Searching crystals of space group R32 that contain oxygen for a crystal with the wanted Young's modulus

I search 9 crystals of space group R32 that contain oxygen for a Young's modulus of 236.47 GPa, within 4.00 GPa. Each candidate gets its own r2SCAN calculation in the unnamed code.

Earlier calculations give the formation energy for each candidate, listed below.

```
candidate  formation energy (eV/atom)
LiTa2AgO6                      -2.558
ScGaO3                         -2.908
GaInO3                         -1.905
ScAlO3                         -3.493
YGaO3                          -2.823
YTlO3                          -2.274
YAlO3                          -3.377
CdSnO3                         -1.599
YInO3                          -2.805
```

I let earlier results for crystals of space group R32 that contain oxygen guide the choice. In those, the Young's modulus is mostly lower where the formation energy is higher.

The first candidate is LiTa2AgO6, with a Young's modulus of 208.41 GPa. The value is too low. Next is ScGaO3, with a lower formation energy of -2.908 eV/atom, and it gives 236.31 GPa. That is within the tolerance, so this is the crystal the search was for.